At which strain along [1-100] under uniaxial stress does the mean nearest-neighbour distance of Zr3Ta2CrC6 (P3m1) come to 2.215 Å, within 0.003 Å? The question is addressed by calculations with PBEsol, carried out in Quantum ESPRESSO 7.5. Runs can be carried out at -3.6, -2.4, -1.2 and 0 %, and at no other settings.

Starting at 0 %, the calculation returns 2.223 Å.

As the result is too high and stretching a crystal usually moves its atoms apart, the search moves to -2.4 %. That run gives 2.197 Å.

The last two runs, joined by a straight line, point to roughly -0.7 %. Since -1.2 % is the nearest setting available, it is calculated next and gives 2.210 Å.

The target 2.215 Å falls between the results for -1.2 % and 0 %, which are adjacent settings. Both miss the tolerance. Closest: -1.2 %, at 2.210 Å. A straight line between the two results crosses the target near -0.7 %.